Calculations with SevenNet-0 in SevenNet 0.13.0 were used to find the strain along [100] under uniaxial stress at which the uniaxial stress of TaNbO4 (P2_1/c) came to -3.128 GPa, to within 0.300 GPa. Runs were available for -3, -1.5, +1.5 and +3 %, and only for these.

A first run was made at +1.5 %. It gave 1.860 GPa. It is known that more stretching needs more tensile stress. With the value too high, -1.5 % was chosen next and gave -1.606 GPa.

A linear estimate from the last two runs put the target at about -2.8 %. The run was made at -3 %, the closest setting available, and gave -3.175 GPa. The search ended here, since the result was within the tolerance.